The aim is to determine at which strain along [100] under uniaxial stress the volume per atom of SiGe2SnO8 (Cmmm) reaches 9.886 Å³, within 0.007 Å³. This is addressed with calculations at the MACE-MPA-0 level in MACE. Calculations are available only at -1.5, -1, -0.5 and 0 %.

A first calculation at 0 % yields 9.944 Å³. The value obtained so far is too high. Since stretching a crystal usually gives it more volume, the next setting is -1 %, which gives 9.869 Å³. Since the runs at -1 % and 0 % bracket the target, a setting between them is taken next. At -0.5 % the value is 9.906 Å³. No available setting meets the target. The results for the adjacent settings -1 % and -0.5 % bracket 9.886 Å³, yet both fall outside the tolerance. The nearest result is that of -1 %, namely 9.869 Å³, and a straight line between the two results reaches the target at roughly -0.77 %.